Among 11 crystals of space group P4/mmm, a crystal is sought whose elastic constant C44 equals 57 GPa to within 4 GPa. Candidates are calculated one after the other with SevenNet-l3i5+D3(BJ) in SevenNet 0.13.0. For each candidate, the formation energy has been obtained in earlier calculations. These values are as follows.

| candidate | formation energy (eV/atom) |
|---|---|
| Ba2TaAlO6 | -3.0364 |
| Sr2ScBiO6 | -2.4433 |
| BaCaSn2O6 | -2.2523 |
| NaSn2BiO6 | -1.5302 |
| CsN3 | -0.2823 |
| RbN3 | -0.2701 |
| TiSnPb2O6 | -1.9016 |
| KN3 | -0.2777 |
| BaCaHf2O6 | -3.4078 |
| NaYSn2O6 | -2.0886 |
| TaAlPb2O6 | -2.2685 |

For crystals of space group P4/mmm, earlier results indicate that the elastic constant C44 is mostly lower where the formation energy is higher. The choice of the next candidate follows this.

A first calculation for BaCaSn2O6 yields 70 GPa.

As the value exceeds the target, the next candidate is chosen with a higher formation energy. This is TiSnPb2O6 (-1.9016 eV/atom), which yields 79 GPa.

The result for TiSnPb2O6 does not follow the rule of thumb, as it moved away from the target. The formation energy is therefore not all that matters, and the search is continued. With the value too high, NaSn2BiO6 is chosen next for its higher formation energy of -1.5302 eV/atom. Its result is 58 GPa.

The result matches the target of 57 GPa, so this is the crystal that was looked for.